## Locating a target density among crystals of space group P-3m1 that contain selenium

Here the task is to find, among 16 crystals of space group P-3m1 that contain selenium, a crystal with a density of 6.92 g/cm³, within 0.20 g/cm³. The density is calculated in SIESTA with LDA, candidate by candidate. For all candidates, the mean atomic mass is known beforehand. It is listed below.

| candidate | mean atomic mass (u) |
|---|---|
| Zn2Ga2Se5 | 73.9 |
| MoTeSe | 100.8 |
| Ca2MgSe3 | 56.9 |
| ZrHfSe4 | 97.6 |
| BSe | 44.9 |
| GaAuTeSe | 118.3 |
| Pb2Bi2Se5 | 136.4 |
| SnSeS | 76.6 |
| Pb3Te2Se | 159.3 |
| Sn3Te2Se | 115.1 |
| Ge3Te2Se | 92.0 |
| TaSn2Se6 | 99.1 |
| GaInTeSe | 97.8 |
| Cd3Te2Se | 111.9 |
| Sr3SeS2 | 67.7 |
| WTeSe | 130.1 |

For crystals of space group P-3m1 that contain selenium, previous results indicate that the density is mostly higher where the mean atomic mass is higher. The search uses this to select candidates.

First, MoTeSe is calculated. Its density comes out as 7.67 g/cm³.

Too high a result calls for a lower mean atomic mass. The choice falls on Ge3Te2Se, whose mean atomic mass is 92.0 u, and it gives 6.21 g/cm³.

A linear estimate from the last two results places the target near a mean atomic mass of 96.3 u. The closest remaining candidate is ZrHfSe4, at 97.6 u, which yields 6.80 g/cm³.

It is thus the crystal that was looked for.